Using PBE0@PBE in GPAW, we searched for the biaxial strain in the (010) plane at which ZrHfO4 (P2_1) has a band gap of 6.495 eV, within 0.007 eV. Before these calculations, the structures were relaxed with PBEsol. Only 0, +1.2, +2.4 and +3.6 % are available as settings for the runs.

The first run, at +3.6 %, gives 6.551 eV. The result of the first run was too high. That run used a setting at the end of the range, so only one side was left to search. With +2.4 %, the value was 6.497 eV. The result is close enough to 6.495 eV, so no further runs were needed.